Tuning the mean nearest-neighbour distance of TiNbRu2 (P4/mmm) through the biaxial strain in the (001) plane

At which biaxial strain in the (001) plane does TiNbRu2 (P4/mmm) reach a mean nearest-neighbour distance of 2.696 Å, within 0.001 Å? This is answered with PBEsol calculations in VASP. Only the settings -1, 0, +1 and +2 % are available for calculation.

The search starts at 0 %, which gives 2.680 Å. The last result was too low. The relevant physical fact is that stretching a crystal usually moves its atoms apart. Accordingly, +1 % was chosen next. This run gave 2.687 Å. A linear estimate from the last two runs places the target near +2.3 %. The run at +2 %, the nearest available setting, gives 2.696 Å. This result matches the target of 2.696 Å within the tolerance. The search ends here, after three runs.